Which of 13 crystals of three elements has a maximum zone-centre phonon frequency without LO shift of 362 cm⁻¹, within 20 cm⁻¹? The maximum zone-centre phonon frequency without LO shift is calculated with SevenNet-l3i5 in SevenNet, one candidate at a time.

From earlier calculations, the candidates have the following mean nearest-neighbour distances.

```
candidate,structure,mean nearest-neighbour distance (Å)
Zr2Pb3O7,I4/mmm,2.2229
Co3PdPt2,P4/mmm,2.6592
BaZn4Si3,P4/mmm,2.6590
YNiBi,half-Heusler,2.8129
Na2OsS4,P-62m,2.5038
ZrNbC,R3m,2.2347
EuAl3Ga,I-4m2,2.7651
TiNb5N6,P-3m1,2.1995
ZrHfO4,P-4m2,2.0785
TaSbSe5,Cmcm,2.5732
Rh3OsB8,Amm2,1.9766
Na3LiS4,P-6m2,2.4925
Cu4BrN,P-43m,1.9391
```

Among crystals of three elements, a larger mean nearest-neighbour distance has mostly gone with a lower maximum zone-centre phonon frequency without LO shift in earlier results, and the choice follows this.

1. For Zr2Pb3O7, tried first, the maximum zone-centre phonon frequency without LO shift comes out at 665 cm⁻¹.
2. The result is too high. Co3PdPt2, with the larger mean nearest-neighbour distance of 2.6592 Å, follows and gives 267 cm⁻¹.
3. A linear estimate places the target near a mean nearest-neighbour distance of 2.5551 Å. Of the remaining candidates, TaSbSe5 (2.5732 Å) is closest and yields 273 cm⁻¹.
4. Too low. Next is Na3LiS4, whose mean nearest-neighbour distance is smaller (2.4925 Å). Result: 435 cm⁻¹.
5. The last two results, joined by a straight line, point to a mean nearest-neighbour distance near 2.5289 Å. Na2OsS4, at 2.5038 Å, comes nearest and gives 360 cm⁻¹.

Na2OsS4 gives 360 cm⁻¹ and meets the target. Total: five runs.